The aim is to find, among 10 crystals that contain copper, a crystal whose elastic constant C12 is 145.3 GPa within 4.0 GPa. Each candidate is calculated in turn with PET-OMAD-S in UPET.

Earlier calculations supply the formation energy for all candidates, which are listed here.

\begin{tabular}{lrr}
\hline
candidate & structure & formation energy (eV/atom) \\
\hline
CuAsS2 & P3m1 & -0.1676 \\
Ti3Ta3Cu2Ru4 & P-3m1 & -0.3255 \\
Cu2TeS & P3m1 & -0.0762 \\
CuAsN2 & I-42d & 0.4004 \\
LaCu5 & P6/mmm & -0.0634 \\
Mg2ZnCuS4 & P4mm & -0.8694 \\
ZrZnCu2Se4 & I-4 & -0.5928 \\
GaCu3N & Pm-3m & 0.2446 \\
Nb2CuRu & P4/mmm & -0.0032 \\
TaCu & P4/mmm & 0.0873 \\
\hline
\end{tabular}

Within crystals that contain copper, formation energy and elastic constant C12 mostly rise together in earlier results, with a higher formation energy giving a higher elastic constant C12. This guides which candidate comes next.

1. Calculated first, ZrZnCu2Se4 gives an elastic constant C12 of 60.2 GPa.
2. The result is too low. Next is TaCu, whose formation energy is higher at 0.0873 eV/atom, and it gives 163.3 GPa.
3. Linear estimate from the last two results: a formation energy of about -0.0314 eV/atom. The closest remaining candidate is Nb2CuRu, at -0.0032 eV/atom, giving 145.9 GPa.

Its result matches the target of 145.3 GPa within the tolerance, and the search stops after three runs.